### Mg (hcp): finding the pressure for a given phonon-limited resistivity at 300 K

Question: at which pressure does the phonon-limited resistivity at 300 K of Mg (hcp) reach 4.2 μΩ cm, within 0.1 μΩ cm? Calculations with r2SCAN in the unnamed plane-wave code answer it. Runs can be made only at 0, 2, 4, 6 and 8 GPa. Settings in between cannot be run.

Start at 6 GPa. Result: 3.4 μΩ cm. A second run is needed to find the direction, since the value is too low. At 4 GPa it gives 3.6 μΩ cm. From the last two runs, a straight line puts the target at about -2.0 GPa. At 0 GPa the value is 4.2 μΩ cm. This lies within the tolerance. The search ends.